In this section, the pressure was sought at which the lattice parameter c of SiPbAs2 (R3m) reached 25.69 Å to within 0.07 Å. The runs were made with r2SCAN+D3(BJ) in VASP 6.6.1. Only the settings 0, 1.5, 3 and 4.5 GPa were open to calculation.

At 0 GPa, the first calculation yielded 26.49 Å. So far the result had been too high. It is known that pressure usually shortens the lattice parameters. The search therefore moved to 3 GPa, and this gave 25.26 Å. A linear estimate from the last two runs placed the target near 2.0 GPa. The run was made at the nearest available setting, 1.5 GPa, and gave 25.69 Å. With this value inside the tolerance, the search was complete after three runs.